Finding the pressure that gives Hf2TiO6 (I4/mmm) a target lattice parameter c

For Hf2TiO6 (I4/mmm) we ask which pressure gives a lattice parameter c of 14.74 Å within 0.01 Å. The answer comes from a series of PBEsol calculations carried out in Quantum ESPRESSO. The available settings are 0, 4, 8 and 16 GPa, and no others can be used for a run.

The starting run at 4 GPa comes out at 14.81 Å. At this point the value is too high. Recall that pressure usually shortens the lattice parameters. Following this, we move to 16 GPa, which gives 14.62 Å.

The linear estimate from the two latest results is about 8.4 GPa. The closest setting to that is 8 GPa, which gives 14.74 Å. With this, we are within the tolerance of the target, and no further runs are needed.